At which strain along [010] under uniaxial stress does the mean nearest-neighbour distance of Mg5Zn2O7 (C2/m) reach 2.078 Å, within 0.001 Å? We answer this with r2SCAN calculations in the unnamed plane-wave code. Calculations can be done at 0, +1.5, +3 and +4.5 % only.

A first calculation at 0 % yields 2.098 Å. The search started at an end of the range. That result is too high. The remaining settings all lie on one side. We run +3 % next and obtain 2.085 Å. A straight line through the last two runs reaches the target at about +4.6 %. The nearest available setting is +4.5 %. It gives 2.078 Å. This lies within the tolerance. The search stops here, after three runs.